Among 13 crystals that contain silicon, one with a volume per atom of 23.84 Å³, within 0.70 Å³, is sought. The volume per atom is obtained with GFN1-xTB in tblite 0.8.0, one candidate per run. The mean atomic mass is already known for every candidate and is listed below.

| candidate | structure | mean atomic mass (u) |
|---|---|---|
| Si5GeSnC | Cm | 42.97 |
| SiSn9 | R3m | 109.65 |
| Si5Ge3 | C2/c | 44.79 |
| Si4PbC5 | I-4m2 | 37.96 |
| Si2GeN4 | Cc | 26.40 |
| SiSn2 | Imm2 | 88.50 |
| Si9Sn | Cm | 37.15 |
| Co3NiSi4 | P2_1 | 43.48 |
| Si3Ge4Sn | R3m | 61.69 |
| Si5C2 | Imma | 23.49 |
| Si3Ge2PbC2 | R3m | 57.59 |
| Si3Ge9Sn4 | P3m1 | 75.80 |
| SiGeC14 | Imm2 | 16.80 |

Among crystals that contain silicon, a higher mean atomic mass has mostly gone with a larger volume per atom in earlier results. The choice of candidates follows this trend.

The first candidate is Co3NiSi4, with a volume per atom of 11.74 Å³. To bring the value up, SiSn2 is calculated next, with a higher mean atomic mass of 88.50 u. It yields 29.46 Å³. Joining the two most recent results by a straight line indicates a mean atomic mass of about 74.22 u. Among those left, Si3Ge9Sn4 (75.80 u) lies nearest and gives 25.79 Å³. Fitting a straight line to the last two points gives a target mean atomic mass near 69.05 u. Si3Ge4Sn, with 61.69 u, is the nearest candidate left and gives 24.23 Å³. This crystal meets the target, which ends the search.